The aim here is to find the strain along [0001] under uniaxial stress at which SiC (wurtzite) has a maximum zone-centre phonon frequency without LO shift of 847.5 cm⁻¹, within 1.0 cm⁻¹, using LDA calculations in CP2K. No intermediate settings are available, as runs are limited to -1.5, -1, -0.5 and 0 %.

The first run, at -1 %, gives 862.8 cm⁻¹.

Too high. A single run cannot indicate the direction of change, so we try 0 % next, which gives 846.9 cm⁻¹. As this falls within the tolerance, the search is complete after two runs.